The aim is a band gap of 2.14 eV, within 0.20 eV, among 10 crystals of space group R32. Each candidate gets its own LDA calculation in SIESTA. Before these calculations, all crystal structures had been relaxed with r2SCAN.

Candidates and their known mean atomic mass:

```
candidate  mean atomic mass (u)
Au5Sn                    183.93
MgHfAl2O6                 35.28
SrHfAl2O6                 41.61
MgZrAl2O6                 26.55
MgNbAl2O6                 26.72
TaNb5C6                   59.80
SrAl2B2O7                 22.93
CaHfAl2O6                 36.85
HfFe2PbO6                 59.34
ZrAl2PbO6                 44.84
```

Within crystals of space group R32, earlier results mostly pair a higher mean atomic mass with a smaller band gap. The selection follows this.

First candidate: MgHfAl2O6, with a band gap of 3.81 eV. The result lies above the target, so the search moves to a higher mean atomic mass. TaNb5C6, at 59.80 u, gives 0.00 eV. The two most recent results, joined by a straight line, point to a mean atomic mass of roughly 46.03 u. ZrAl2PbO6, with 44.84 u, is the nearest remaining candidate, and its calculation gave 2.08 eV. Close enough to 2.14 eV. This crystal is the one, found after three runs.